Picking one of the films with (10-10) faces by its surface energy

We search 14 films with (10-10) faces for a surface energy of 2.16 J/m², allowing a deviation of 0.10 J/m². The calculations, one candidate at a time, use MACE-MPA-0 in MACE 0.3.16. Before starting, we gather the mean nearest-neighbour distance of each candidate from earlier calculations in the following table.

```
candidate           crystal structure    film  mean nearest-neighbour distance (Å)
ThInNi(10-10)                   P-62m   6.3 Å                                 2.78
CrTe(10-10)                 NiAs type   7.2 Å                                 2.82
Al6Co2CuIr3(10-10)              P-3m1   3.6 Å                                 2.46
ZrHf2C3(10-10)                  P-3m1   8.5 Å                                 2.20
Cu5W(10-10)                    P6_322  11.6 Å                                 2.55
Pt2Ge(10-10)                    P-62m   5.9 Å                                 2.52
V2AlC(10-10)                 P6_3/mmc  12.6 Å                                 2.16
InAs(10-10)                  wurtzite  14.9 Å                                 2.65
AlN(10-10)                   wurtzite  16.3 Å                                 1.87
CoSn(10-10)                    P6/mmm  12.1 Å                                 2.54
TaN(10-10)                      P-62m  15.0 Å                                 2.02
CuSn(10-10)                 NiAs type  14.2 Å                                 2.62
Ir3W(10-10)                  P6_3/mmc  19.0 Å                                 2.70
YAuSn(10-10)                   P6_3mc   8.2 Å                                 2.87
```

Earlier results for films with (10-10) faces show that those with a larger mean nearest-neighbour distance mostly have a lower surface energy, and we use this to guide the choice of candidates. We begin the search with ZrHf2C3(10-10), obtaining a surface energy of 3.60 J/m². The result lies above the target. Following the rule of thumb, we pick a crystal whose mean nearest-neighbour distance is larger, namely InAs(10-10) (2.65 Å), and obtain 0.44 J/m². From the last two results, a linear estimate gives a mean nearest-neighbour distance of roughly 2.41 Å. Among the candidates left, Al6Co2CuIr3(10-10) is nearest with 2.46 Å. The result is 2.11 J/m². This is the crystal we wanted, found after three runs.